Calculations at the PBEsol level in VASP 6.6.1 were used to locate the biaxial strain in the (10-10) plane at which CsRbSnF6 (P3m1) attains a density of 4.539 g/cm³, to within 0.010 g/cm³. Runs can be carried out only at -1, 0, +1 and +2 %, with no intermediate settings.

At +1 %, the initial run returns 4.558 g/cm³.

It is known that stretching a crystal usually lowers its density. As the value reached so far is too high, the search moves to the side this points to, where +2 % gives 4.505 g/cm³. Between the neighbouring settings +1 % and +2 %, the result passes through the target of 4.539 g/cm³, yet neither of them lies within the tolerance. The setting +1 % comes closest, giving 4.558 g/cm³, and a straight line between the two results reaches the target at about +1.4 %.